### The pressure required for a chosen density in GaN (wurtzite)

The density of GaN (wurtzite) depends on the pressure. We seek the setting that gives 6.015 g/cm³, within 0.010 g/cm³, using calculations with PBE in VASP 6.6.1. The search is restricted to the settings at which runs can be performed, namely 0, 3, 6 and 9 GPa.

At 0 GPa, the initial run gives 5.909 g/cm³.

As the value found so far is too low and pressure raises the density, the search continues with 3 GPa. The result at this setting is 6.010 g/cm³.

The result is within the tolerance, so the target of 6.015 g/cm³ is met and no further runs are needed.